# The lattice parameter a of TlGeN2 (P6_3/mmc) as a function of pressure, with a search for a target value

The question is which pressure brings the lattice parameter a of TlGeN2 (P6_3/mmc) to 3.44 Å within 0.01 Å. I calculate this with PBEsol in VASP. The available settings are 0, 1.5, 3 and 6 GPa, and I have no runs between them.

At 0 GPa, the first result is 3.58 Å.

The value so far is too high. Since pressure usually shortens the lattice parameters, I moved to 1.5 GPa, which gave 3.53 Å.

Drawing a straight line through the last two results, I expect the target at about 4.2 GPa. At 3 GPa, the nearest setting, I get 3.50 Å.

A linear estimate gives about 6.0 GPa. The nearest setting to that is 6 GPa, where the result is 3.44 Å.

With this, the search is done. The result is within the tolerance, and it took four runs.